## Shortest interatomic distance of GaN (zinc blende) as a function of uniaxial strain along z

The aim is to find the uniaxial strain along z at which the shortest interatomic distance of GaN (zinc blende) reaches 1.962 Å, within 0.001 Å. Calculations with PBEsol in the unnamed plane-wave code are used to answer this. Runs can be carried out at -3, -2.5, -2, -0.5, 0, +0.5, +2, +2.5 and +3 %, and at no other settings.

At 0 %, the initial calculation yields 1.948 Å. It is known that stretching a crystal usually moves its atoms apart. With the current value too low, the search therefore continues at +3 %, where the result is 1.967 Å. A linear estimate based on the last two results gives about +2.21 %. At +2 %, the nearest available setting, the value is 1.961 Å. With this value inside the tolerance, no further runs are needed.